### A search through chlorine-doped crystals for a wanted change in volume per atom

To find the crystal among 13 chlorine-doped crystals whose change in volume per atom is 3.1 %, within 0.2 %, the candidates were calculated one by one with MACE at the MACE-MPA-0 level. The table below gives the distance to the site's neighbours for each candidate, taken from earlier calculations.

```
candidate    crystal structure                      defect  mean distance to neighbours (Å)
Zr2S                 CdI2 type  Cl-doped, cell of 27 atoms                           2.6680
MgZn3O4                   P3m1  Cl-doped, cell of 32 atoms                           2.3800
Ge2SnTe2Se                P3m1  Cl-doped, cell of 24 atoms                           2.8412
Ag5Pb2O6                 P-31m  Cl-doped, cell of 26 atoms                           2.7936
Ca2CdHgS4                 P3m1  Cl-doped, cell of 32 atoms                           2.9432
HfTiSbP                 P6_3mc  Cl-doped, cell of 32 atoms                           2.6396
Hf5Te4                    I4/m  Cl-doped, cell of 27 atoms                           2.9485
BaCaW2O8                   I-4  Cl-doped, cell of 24 atoms                           2.4726
Cd3Hg3Se4S2               P3m1  Cl-doped, cell of 36 atoms                           3.0106
Zr4HfC2N3                  R3m  Cl-doped, cell of 30 atoms                           2.5717
Pb2SeS                  P4/nmm  Cl-doped, cell of 32 atoms                           3.1742
BaSrRu2O6                 Amm2  Cl-doped, cell of 30 atoms                           2.2544
AlInO3                     R32  Cl-doped, cell of 40 atoms                           2.3539
```

For chlorine-doped crystals, earlier results indicate that a larger distance to the site's neighbours usually goes together with a smaller change in volume per atom. This helped in deciding which candidate to try.

The first candidate is Cl-doped Ge2SnTe2Se, whose change in volume per atom comes out as -1.2 %.

As this is too low, a crystal with a smaller distance to the site's neighbours was needed, so Cl-doped AlInO3 (distance to the site's neighbours of 2.3539 Å) came next and gave 2.8 %.

This is too low, so the next candidate should have a smaller distance to the site's neighbours: Cl-doped BaSrRu2O6, with a distance to the site's neighbours of 2.2544 Å, which gives 3.2 %.

As this falls within the allowed deviation from 3.1 %, this crystal is the one that was sought, and the search stopped here.